# Searching crystals of space group Pm for a wanted minimum direct gap

The goal here is to find, among 11 crystals of space group Pm, one with a minimum direct gap of 0.468 eV, within 0.030 eV. Candidates were calculated one after another with r2SCAN+D4 in VASP 6.6.1. Structures were relaxed with PBE+D3(BJ) first, and the properties were then calculated on those fixed structures with a different method. The candidates are listed below together with their mean atomic mass, which was already available.

| candidate | mean atomic mass (u) |
|---|---|
| GaIn3Se4 | 91.3 |
| InBi2SbTe4S2 | 122.9 |
| NaSbBr2Cl2 | 62.6 |
| Bi3SbTe5Se | 146.6 |
| Sb8Te3Se9 | 103.4 |
| BiSb3Te6 | 134.0 |
| Bi2Sb2Te3Se3 | 128.1 |
| GaInSeS | 73.9 |
| Sb4Te5S | 115.7 |
| InBi2SbTe6 | 142.0 |
| Sb4Te4SeS | 110.8 |

Earlier results for crystals of space group Pm show that those with a higher mean atomic mass mostly have a smaller minimum direct gap. This guides the choice of the next candidate. The search begins with InBi2SbTe4S2, which gives 0.734 eV. The result lies above the target. We therefore moved to a higher mean atomic mass and tried BiSb3Te6 (134.0 u), which gives 0.164 eV. A linear estimate from the last two results points to a mean atomic mass near 128.1 u. The closest remaining candidate is Bi2Sb2Te3Se3, at 128.1 u, which yields 0.486 eV. This crystal meets the target of 0.468 eV and is the one we wanted. The search took three runs.